Question for this entry: at which biaxial strain in the (001) plane does the strain normal to the plane of PbZrO3 (Amm2) come to 2.2 % (within 0.2 %)? I answer it with PET-MAD-S 1.6 runs in UPET. For this, I am restricted to runs at -2.4, -1.2, +1.2 and +2.4 %.

The first run, at +2.4 %, gives −2.1 %. Result is too low. From physics, a crystal that is stretched in a plane usually gets thinner across it. Next I ran −1.2 %, and it gave 1.1 %. The last two runs, joined by a straight line, point to about −2.4 %. The closest I can take is −2.4 %, which gives 2.2 %. Close enough to 2.2 %. Search done.